Which of 10 crystals that contain carbon has a minimum optical phonon frequency of 50.52 cm⁻¹, within 7.00 cm⁻¹? To answer this, the candidates are calculated one at a time with PET-OMat-S in UPET 0.3.1.

Below, the bulk modulus of each candidate is given. All values stem from earlier calculations.

```
candidate,bulk modulus (GPa)
Sc5C3N (P6_3mc),117.57
V5CN4 (I4/m),295.83
VWC2 (Pmm2),337.09
Zr6C5N (C2/m),217.90
TaWSiC (Pmm2),224.14
GePb2C (P6_3mc),45.98
Ti2Nb4C3 (P-3m1),178.68
HfTiCN (P4/mmm),243.45
Si4GeC5 (P3m1),199.83
TaAl2C2 (P6_3/mmc),158.57
```

For crystals that contain carbon, a higher bulk modulus mostly goes with a higher minimum optical phonon frequency. The search uses this as a guide.

VWC2 is the first candidate. Its minimum optical phonon frequency is 215.10 cm⁻¹.

The result is too high. The next candidate is TaAl2C2, with a lower bulk modulus of 158.57 GPa. It gives 31.71 cm⁻¹.

On a straight line through the last two points, the target lies at a bulk modulus of about 176.88 GPa. Ti2Nb4C3, with 178.68 GPa, is nearest among those left. Its result is 43.81 cm⁻¹.

This crystal fits. Three runs were made in all.